### The work function of films with (101) faces and a search for a chosen value

Suppose we want a crystal with a work function of 4.17 eV, give or take 0.07 eV, among 16 films with (101) faces. We calculate the work function of the candidates one by one with PBE, using VASP. Earlier calculations already give the mean nearest-neighbour distance of each candidate, as listed in the following table.

```
candidate      crystal structure                    film  mean nearest-neighbour distance (Å)
LaMn2Si2(101)             I4/mmm                   7.5 Å                                2.472
MgZnPd2(101)                   –  9 Å, Mg at the surface                                2.632
EuCo2Si2(101)             I4/mmm                   7.3 Å                                2.348
Al2Cu(101)                I4/mcm                   5.7 Å                                2.491
Na2Au(101)                I4/mcm                  11.2 Å                                2.955
Sc2Co(101)                I4/mcm                   6.3 Å                                2.511
CoIrSi4(101)              P4/mmm                  12.8 Å                                2.307
BaCr2As2(101)             I4/mmm                   7.8 Å                                2.610
Ta2Ni(101)                I4/mcm                   5.8 Å                                2.539
Nb2WMo2(101)              I4/mmm                  12.6 Å                                2.679
NiRu(101)                 P4/mmm                  12.7 Å                                2.534
PdPb2(101)                I4/mcm                   6.8 Å                                2.837
FeNi2Pt(101)                   –  8 Å, Pt at the surface                                2.505
Ni2Pd(101)                I4/mmm                   5.2 Å                                2.461
In2Ni(101)                I4/mcm                   4.2 Å                                2.640
In3Ag2Au(101)                  –  9 Å, Au at the surface                                2.849
```

For films with (101) faces, earlier results show that the mean nearest-neighbour distance and the work function mostly move in opposite directions, so that a larger mean nearest-neighbour distance goes with a smaller work function. We used this trend to pick the next candidate.

1. The calculation for LaMn2Si2(101), the first candidate, gives 4.36 eV.
2. Since we are above the target, we look for a larger mean nearest-neighbour distance. For NiRu(101) it is 2.534 Å, and the result is 5.09 eV.
3. Against the rule of thumb, NiRu(101) takes us further from the target. The mean nearest-neighbour distance is clearly not the whole story, but the search goes on. Since we are above the target, we look for a larger mean nearest-neighbour distance. For PdPb2(101) it is 2.837 Å, and the result is 3.89 eV.
4. That lies below the target, so we move to Nb2WMo2(101), which has a smaller mean nearest-neighbour distance of 2.679 Å. The calculation gives 3.50 eV.
5. The result for Nb2WMo2(101) does not fit the rule of thumb, since it lies further from the target than before. More than the mean nearest-neighbour distance must play a part, so we keep searching. We need to bring the value up, so the next crystal should have a smaller mean nearest-neighbour distance. We pick BaCr2As2(101) (2.610 Å) and get 3.95 eV.
6. The last two results define a straight line, which meets the target at a mean nearest-neighbour distance of about 2.576 Å. Of the remaining candidates, Ta2Ni(101) with 2.539 Å is nearest to this, and it gives 4.15 eV.

The crystal Ta2Ni(101) meets the target with 4.15 eV, after six runs.